We are given 15 crystals of space group P3m1 and need one with a transverse speed of sound of 2.996 km/s, to within 0.090 km/s. Candidates are calculated one by one using MACE-MPA-0 in MACE. For every candidate, the mean atomic mass is known in advance:

```
candidate	mean atomic mass (u)
Ti2TaSiC2	55
CoRhRu	88
FeCoPd	74
Zn2SeO	56
Ge5Pb	95
Al7Co4Cu3	44
TaMo7N8	60
Pd5Pt3Si4	102
YAl3Ga2N6	33
Zn4TeSe2S	72
TiMoCN	42
ZrTaAlC	78
Rb2KTa3O9	60
Mg8TeSe3S4	43
CuAgIrRu	116
```

Here we rely on earlier results for crystals of space group P3m1, in which a higher mean atomic mass mostly goes together with a lower transverse speed of sound.

We begin with Zn2SeO and obtain 1.754 km/s.

To bring the value up, the next candidate has a lower mean atomic mass: YAl3Ga2N6 (33 u). It returns 4.665 km/s.

From a linear estimate, the target corresponds to a mean atomic mass near 46 u. The closest remaining crystal is Al7Co4Cu3, at 44 u, and its result is 3.031 km/s.

That result matches the target of 2.996 km/s, and the search stops after three runs.